Calculations with PBE0@PBE, performed in GPAW, are used to determine the biaxial strain in the (001) plane at which the minimum direct gap of Cs2GeCl6 (Fm-3m) equals 4.134 eV to within 0.007 eV. Structural relaxation was carried out beforehand with a different method, PBEsol. Within this study, a crystal can be evaluated at -2.25, -1.5, -0.75 and 0 % only.

At 0 %, the initial calculation yields 4.271 eV. The initial calculation was made at an extreme setting and produced a value above the target. This leaves only settings on one side, and the search proceeds to -1.5 %, for which the result is 4.182 eV. The last two results, joined by a straight line, point to about -2.31 %. Calculation at the nearest available setting, -2.25 %, returns 4.134 eV. The result lies within the tolerance, so the search is concluded.

The runs described above are listed below in the order in which they were carried out.

\begin{tabular}{lr}
\hline
strain (\%) & minimum direct gap (eV) \\
\hline
0 & 4.271 \\
-1.5 & 4.182 \\
-2.25 & 4.134 \\
\hline
\end{tabular}